Setting the volume per atom of InP (zinc blende) by share of In replaced by Al

For InP (zinc blende), I searched for the share of In replaced by Al that gives a volume per atom of 22.47 Å³, within 0.30 Å³. The runs used GFN1-xTB in tblite 0.8.0. Any run would have to use one of 0, 50, 75 and 100 %.

The first run, at 0 %, gives 26.67 Å³. My first run sat at the very end of the available settings. Its value came out too high. So the search can only move in one direction. I ran 75 % next. The result is 22.65 Å³. That is within the tolerance, so the search stops here.